Using rev-vdW-DF2 in CP2K, I searched for the biaxial strain in the (001) plane at which W4TeSe7 (Pm) has a band gap of 0.764 eV, to within 0.009 eV. Before these calculations I relaxed the structures with r2SCAN+D3(BJ). The available runs cover -1.6, -0.8, 0, +0.8 and +1.6 % and nothing in between.

My first calculation is at 0 %. It gives 0.889 eV. That is too high, and one run does not tell me which way to go, so I try −0.8 % next. It gives 0.911 eV. The value moved the wrong way, so the next run is at +1.6 %, on the opposite side: 0.759 eV. That is within the tolerance, so I ended the search here after three runs.

Each run discussed in this entry appears in the following table, in the order it was made.

| strain (%) | band gap (eV) |
|---|---|
| 0 | 0.889 |
| −0.8 | 0.911 |
| 1.6 | 0.759 |